The aim is to identify, among 10 crystals that contain niobium, one with a density of states near the Fermi level of 0.43 states/eV per atom within 0.01 states/eV per atom, and to this end the candidates are calculated one at a time with PBEsol in VASP.

Earlier calculations have already provided the volume per atom for every candidate, and these values are collected below.

| candidate | structure | volume per atom (Å³) |
|---|---|---|
| TiNbAl3IrRu4 | Amm2 | 14.0 |
| Nb2CN | P-3m1 | 10.7 |
| NbGeSnC | P3m1 | 18.2 |
| NbTeO | Pmn2_1 | 17.6 |
| Ta3Nb3Ge2 | R32 | 16.7 |
| NbWBr2N2 | P-6m2 | 15.1 |
| NbNi3 | Pmmn | 11.9 |
| ZrNb4N5 | R-3m | 10.7 |
| NbVN2 | Pmm2 | 9.5 |
| NbNiSi2 | Pmmm | 13.2 |

Among crystals that contain niobium, a larger volume per atom has mostly gone together with a higher density of states near the Fermi level in earlier results, which provides a guide for the search.

The search opens with NbNi3, for which the density of states near the Fermi level comes to 0.65 states/eV per atom.

The result is too high, so a candidate with a smaller volume per atom is needed, and NbVN2, at 9.5 Å³, gives 0.14 states/eV per atom.

Since this is too low, a crystal with a larger volume per atom is taken next: Nb2CN, with a volume per atom of 10.7 Å³, which gives 0.43 states/eV per atom.

This is accordingly the crystal that the search set out to find.